This part concerns CaF2 (fluorite). Using PBEsol calculations in GPAW 26.7.0, I search for the biaxial strain in the (001) plane at which its lattice thermal conductivity at 300 K is 10.5 W/(m K), give or take 0.2 W/(m K). For this question I am limited to the settings -3, -2, -1 and 0 %, and I cannot place runs between them.

At 0 % I get 9.4 W/(m K).
First run: extreme setting, value too low. Remaining settings lie on one side. Run at -1 % gives 10.6 W/(m K).
This meets the target within the tolerance, so I concluded the search after two runs.
The runs, interpolated, give about -0.92 % as the setting for exactly 10.5 W/(m K).